Which of 10 crystals that contain strontium has a volume per atom of 14.90 Å³, within 0.60 Å³? To find out, I calculated the volume per atom of the candidates one at a time with MACE-MPA-0 in MACE.

Below is the mean atomic mass of every candidate, which did not need to be calculated:

```
candidate	structure	mean atomic mass (u)
SrBi3	Cu3Au type	178.6
SrCuPbO3	Imm2	67.7
Sr2HfO4	I4/mmm	59.7
SrMnO3	C222_1	38.1
Sr2TiPbO6	P4/mmm	52.6
Sr3Co2O6	R-3c	43.3
SrLiSn	P6_3/mmc	71.1
Ba2Na3SrP3	Amm2	58.2
Sr4WMoO8	Cmmm	54.2
SrAg2O2	I4_1/amd	67.1
```

Among crystals that contain strontium, a higher mean atomic mass has mostly gone together with a larger volume per atom in earlier results, and this guided the search. I began with SrAg2O2, whose volume per atom came out as 17.61 Å³. That is too high, so I took a crystal with a lower mean atomic mass next: Sr2TiPbO6, with a mean atomic mass of 52.6 u. It gave 14.00 Å³. Since this falls short of the target, I turned to a crystal with a higher mean atomic mass, namely Ba2Na3SrP3 (58.2 u), and obtained 27.61 Å³. The result being too high, the next candidate was Sr4WMoO8, which has a lower mean atomic mass (54.2 u). It gave 14.95 Å³. This crystal is therefore the one sought, found after four runs.